We look for the biaxial strain in the (001) plane that brings the in-plane stress of NaNb4O5F (P4/mmm) to 7.4 GPa, allowing a tolerance of 0.9 GPa. The calculations use PET-OMAD-S in UPET 0.3.1. Since calculations could be done at -2, -1, +1 and +2 % only, the question must be answered among these values.

A first calculation at +1 % yields 4.2 GPa.

Because more stretching needs more tensile stress and the current value is too low, the search moves to +2 %. The result there is 7.9 GPa.

The result is therefore acceptable and no further runs are needed.

Interpolation between the calculated points puts the setting for exactly 7.4 GPa at about +1.86 %.